Strain along [010] under uniaxial stress required for a target minimum direct gap in Zn4SiGe3N8 (P1)

The aim is to find the strain along [010] under uniaxial stress at which Zn4SiGe3N8 (P1) has a minimum direct gap of 1.872 eV, to within 0.005 eV. Calculations were performed with PBE using the unnamed code. Calculations are available only at the following settings: -2.4, -1.2, 0, +1.2 and +2.4 %.

A first calculation at 0 % gives 1.836 eV. Being too low, the result calls for a second run. With no direction known from one run, -1.2 % is chosen, giving 1.857 eV.

A straight line through the last two runs reaches the target at about -2.1 %. The nearest available setting is -2.4 %, which gives 1.869 eV. The result is close enough to 1.872 eV, so no further runs are needed. The search took three runs.

The following table gives all runs described above, in the order in which they were made.

| strain (%) | minimum direct gap (eV) |
|---|---|
| 0 | 1.836 |
| -1.2 | 1.857 |
| -2.4 | 1.869 |